Picking a crystal from crystals that contain sulfur by its Young's modulus

In this example we had 11 crystals that contain sulfur and wanted to find one with a Young's modulus of 77 GPa, within 1 GPa. We calculated the Young's modulus with Stillinger-Weber in LAMMPS, one candidate at a time.

Earlier calculations had given us the volume per atom for each candidate. The table below lists them.

```
candidate          volume per atom (Å³)
Cd6TeSeS4 (C222)                 26.711
ZnHg2S3 (P3m1)                   23.201
ZnHg3Se2S2 (Cm)                  25.232
ZnCd2Hg2S5 (Imm2)                23.832
Zn4SeS3 (P3m1)                   20.600
CdHgSeS (I-4m2)                  26.410
Zn2SeS (R3m)                     21.426
Zn7HgTe2S6 (P3m1)                22.771
Hg4Te2SeS (P1)                   29.918
ZnCd9Hg2S12 (Cm)                 24.437
Zn3CdSeS3 (Amm2)                 21.814
```

Among crystals that contain sulfur, a larger volume per atom had mostly gone together with a lower Young's modulus in earlier results. This pattern helped us decide which candidate to try.

The search started with Zn3CdSeS3. The calculation gave 95 GPa. The result was above the target. We therefore picked ZnHg3Se2S2, with a larger volume per atom of 25.232 Å³, and got 63 GPa. We drew a straight line through the last two results. It reached the target at a volume per atom of about 23.737 Å³, so we took ZnCd2Hg2S5, the closest remaining candidate at 23.832 Å³. It gave 76 GPa. That was close enough, and we had found the crystal we were after.